### Which biaxial strain in the (001) plane gives HfO2 (P4_2/nmc) the mean nearest-neighbour distance I want

To find the biaxial strain in the (001) plane at which the mean nearest-neighbour distance of HfO2 (P4_2/nmc) comes to 2.064 Å, give or take 0.001 Å, I did a series of SevenNet-0+D3(BJ) runs in SevenNet. The only settings available for runs are -0.75, 0, +0.75 and +1.5 %.

Starting at 0 %, I get 2.066 Å. The result so far is too high. Since stretching a crystal usually moves its atoms apart, I moved to -0.75 %, which gives 2.061 Å. No available setting hits the target. The results for -0.75 % and 0 % bracket 2.064 Å, yet both miss the tolerance. I note 0 % as the closest, at 2.066 Å, and a linear interpolation puts the target at roughly -0.30 %.